Calculations with r2SCAN in VASP are used to find the biaxial strain in the (0001) plane at which the minimum direct gap of MgHgS2 (R3m) comes to 1.145 eV, within 0.007 eV. Calculations can be run only at the settings -3, -1.5, 0, +1.5 and +3 %, so the answer has to be taken from among these values.

Starting at +1.5 %, the calculation gives 1.065 eV.

With the result too low and only one point so far, a second run at +3 % is needed. It yields 0.984 eV.

The last two results, joined by a straight line, reach the target at about 0.0 %. A run at 0 %, the nearest setting, gives 1.129 eV.

Moving on in the same direction, the next run at -1.5 % gives 1.165 eV.

No setting reaches the target of 1.145 eV. The neighbouring settings -1.5 % and 0 % give results on either side of it, but neither lies within the tolerance. The closer of the two is 0 %, with 1.129 eV. A straight line between the two results crosses the target at about -0.7 %.